Finding the biaxial strain in the (0001) plane at which ZnS (P6_3mc) reaches a target mean nearest-neighbour distance

This section asks which biaxial strain in the (0001) plane gives ZnS (P6_3mc) a mean nearest-neighbour distance of 2.284 Å, within 0.002 Å, and answers it with PBEsol calculations in ABINIT. Calculations can be done at -4.5, -3, -1.5 and 0 % and at no other setting.

Starting at 0 %, the result is 2.319 Å. It is known that stretching a crystal usually moves its atoms apart. With the current value too high, the search continues at -3 %, which yields 2.285 Å. With this value the target of 2.284 Å is met, and no further run is needed.